At which biaxial strain in the (0001) plane does the in-plane stress of HfWSiC (R3m) come to -4.05 GPa, to within 0.40 GPa? This is answered here by r2SCAN calculations using VASP. No settings other than -1.6, -0.8, +0.8 and +1.6 % are available for runs.

A first calculation is made at -0.8 %, with the result -1.95 GPa. Because more stretching needs more tensile stress, a value that is too high indicates on which side the search should continue. Accordingly, -1.6 % is tried next, and -3.85 GPa is obtained. Agreement with the target within the tolerance is reached, and the search is closed, two runs having been made.